## Volume per atom of NaCl (rock salt) as a function of share of Cl replaced by F

At what share of Cl replaced by F does the volume per atom of NaCl (rock salt) reach 20.794 Å³, within 0.500 Å³? Calculations with PET-OMat-S in UPET 0.3.1 answer this. Each run must use one of the listed settings. These are 0, 25, 50, 75 and 100 %.

We start at 100 %. The result is 12.933 Å³. The first run used the setting at one end of the range. Its result was too low. Only settings on one side remain, so 50 % comes next. It gives 18.751 Å³. The linear estimate from the last two runs is 32 %. Nearest to that is 25 %, which gives 21.048 Å³. That is close enough to 20.794 Å³. The search stops after three runs.